I looked for the biaxial strain in the (0001) plane at which Zn3AlInO6 (R3m) has a volume per atom of 12.07 Å³, allowing 0.01 Å³ either way, and used PET-OMat-S in UPET 0.3.1 for every run. The available settings are -1, -0.5, 0, +0.5 and +1 %. No runs are possible between or beyond these values.

At -0.5 %, the first run gave 11.86 Å³. The value so far is too low. Since stretching a crystal usually gives it more volume, I moved to 0 %, which gave 11.93 Å³. Following a straight line through the last two runs leads to about +1.00 %. The nearest available setting, +1 %, gave 12.07 Å³. Since this lies within the tolerance, no further runs were needed. The search took three runs in total.